### Mg2FeH6 (Fm-3m): setting the mean nearest-neighbour distance by pressure

Using VASP 6.6.1 with r2SCAN, we look for the pressure at which the mean nearest-neighbour distance of Mg2FeH6 (Fm-3m) comes to 1.6867 Å, to within 0.0020 Å. Runs are possible only at 0, 5, 10 and 20 GPa.

First run: 0 GPa, giving 1.7011 Å. It is known that pressure usually brings the atoms closer together. With the current value too high, that points to 5 GPa, and the run there gives 1.6862 Å. This falls within the tolerance, so the search for 1.6867 Å ends with two runs.